Which of these 9 crystals of space group R3 reaches a band gap of 2.5 eV? A miss of up to 0.1 eV is allowed. We compute the band gap of one candidate after another, using PBE in Quantum ESPRESSO. The mean atomic mass is already known for every candidate. It is listed below.

```
candidate   mean atomic mass (u)
Mn2CoSnO6                     38
Pd4SeS7                       61
Li2HfWS6                      57
ScGa2InO6                     40
BaSrLaRuO6                    56
Al4GaInN6                     31
Co8Si7Ge                      46
Fe4Co3                        57
Li2TiWO6                      34
```

Earlier work on crystals of space group R3 helps here. In those crystals, the band gap mostly falls as the mean atomic mass rises. So we pick candidates accordingly.

First up is Co8Si7Ge, with a result of 0.0 eV. The value falls short. We choose Al4GaInN6 next, since its mean atomic mass, 31 u, is lower. It gives 2.5 eV. The search ends here. This crystal is the one.